We look among 9 crystals that contain lanthanum for one with a band gap of 2.30 eV, to within 0.10 eV. Each candidate is calculated separately with PBEsol in VASP. The table below lists the volume per atom of each candidate, taken from earlier calculations.

| candidate | volume per atom (Å³) |
|---|---|
| La2Ni2I (P-6m2) | 24.838 |
| LaTaSn2O6 (R-3) | 14.995 |
| La2Sc2SiSn (I4mm) | 26.308 |
| KLaHfPbO6 (F-43m) | 14.226 |
| K2LaNdO4 (I-4m2) | 17.225 |
| LaCo4Ni (Cmmm) | 13.826 |
| LaNbSi2O8 (I-4m2) | 11.787 |
| La2Al6AgAu (P4mm) | 20.525 |
| KLaHf2O6 (P4/mmm) | 13.578 |

Earlier results for crystals that contain lanthanum show that those with a larger volume per atom mostly have a smaller band gap. We use this to guide the choice of the next candidate.

1. The first candidate is KLaHfPbO6, and its band gap comes out at 2.70 eV.
2. That is above the target, so the next candidate should have a larger volume per atom: K2LaNdO4, whose volume per atom is 17.225 Å³. It gives 0.32 eV.
3. The last two results, joined by a straight line, indicate a volume per atom of about 14.730 Å³. The next candidate is therefore LaTaSn2O6, whose volume per atom of 14.995 Å³ is closest, and the calculation gives 2.31 eV.

This crystal meets the target of 2.30 eV within the tolerance, so it is the one we were looking for, found after three runs.